The aim here is to find the biaxial strain in the (001) plane at which W2MoSi6 (C2/m) has an in-plane stress of 5.781 GPa, give or take 0.600 GPa, using calculations with MACE-MPA-0 in MACE. Any answer has to come from a short list, since runs are available at -1, -0.5, +0.5 and +1 % and nowhere in between.

Starting at +0.5 %, we obtain 2.953 GPa.

So far the value is too low. Since more stretching needs more tensile stress, the next setting to try is +1 %, which gives 5.801 GPa.

That is within the tolerance, so the search stops here.